The question here is which strain along [110] under uniaxial stress gives Ca2Au2Pb (P4/mbm) a density of 8.79 g/cm³, to within 0.01 g/cm³. Calculations with PBE, run in SIESTA, are used to answer it. We can perform runs at -1, 0, +1 and +2 %, but at no other settings.

We begin at 0 %, which yields 8.76 g/cm³. The present result is too low, and stretching a crystal usually lowers its density. This points to −1 % as the next setting. There the value comes out at 8.79 g/cm³. With this the target of 8.79 g/cm³ is met within the tolerance, and the search is complete.